Among 10 crystals that contain phosphorus, one with a minimum direct gap of 0.629 eV, within 0.030 eV, is sought. Candidates are calculated one at a time with PBEsol+SOC in GPAW 26.7.0. The crystal structures were relaxed beforehand with r2SCAN. Each candidate's mean atomic mass is known beforehand and listed below.

```
candidate          mean atomic mass (u)
AlIn2SbP2 (I-4m2)                    73
Al6GaAs6P (Cm)                       51
AlIn2P3 (P3m1)                       58
GaP (wurtzite)                       50
Ga2AsP (R3m)                         61
Ga8As5P3 (Amm2)                      64
Al3GaAs2P2 (Pm)                      45
Al8As5P3 (Amm2)                      43
AlIn2AsP2 (P3m1)                     66
Ga4As3P (Amm2)                       67
```

In earlier results for crystals that contain phosphorus, the minimum direct gap is mostly smaller where the mean atomic mass is higher. Candidates are chosen accordingly.

1. The first candidate is Al8As5P3, with a minimum direct gap of 1.233 eV.
2. The result is too high, so AlIn2P3 follows, with a higher mean atomic mass of 58 u. It yields 1.059 eV.
3. Too high. Next is Ga4As3P, whose mean atomic mass is higher at 67 u, giving 0.638 eV.

With the result inside the tolerance of the target, this crystal is the one sought. The search took three runs.